Selecting a crystal from crystals that contain aluminium by its effective hole mass

Which of 10 crystals that contain aluminium has an effective hole mass of 0.585 mₑ, within 0.030 mₑ? The effective hole mass is calculated for one candidate at a time with PBEsol in VASP 6.6.1.

The following table gives the band gap of the candidates, as obtained in earlier calculations.

| candidate | band gap (eV) |
|---|---|
| Al4In2AsP5 (P3m1) | 1.3 |
| Al5GaSb4P2 (Cm) | 0.4 |
| ScAl4Ga2InP8 (Pm) | 1.0 |
| Al6As5P (Cm) | 1.3 |
| Sc2Al3Ga2N7 (Cm) | 2.0 |
| Al4Ga4SbP7 (Pm) | 0.4 |
| Al2GaIn3As4P2 (P1) | 0.7 |
| AlPS4 (I-4) | 2.2 |
| Al3Ga2In2P7 (I-4m2) | 1.5 |
| La2AlGaO6 (I4/m) | 3.5 |

Previous results for crystals that contain aluminium point to a common trend, in which candidates with a larger band gap mostly have a larger effective hole mass. This trend is used to pick the next candidate.

The search begins with Al3Ga2In2P7, which gives 0.255 mₑ.

Because the value is too low, the search turns to Sc2Al3Ga2N7, which has a larger band gap (2.0 eV). The calculation gives 0.523 mₑ.

By a straight line through the two latest results, the target lies near a band gap of 2.1 eV. So next is AlPS4, at 2.2 eV: 0.888 mₑ.

With the results at hand and the rule that steered the search, a suitable crystal would have a band gap somewhere between 2.0 eV and 2.2 eV. Among the candidates not yet tried, none lies in that range, and the search is closed after three runs. For reference, the closest value found was 0.523 mₑ, obtained for Sc2Al3Ga2N7.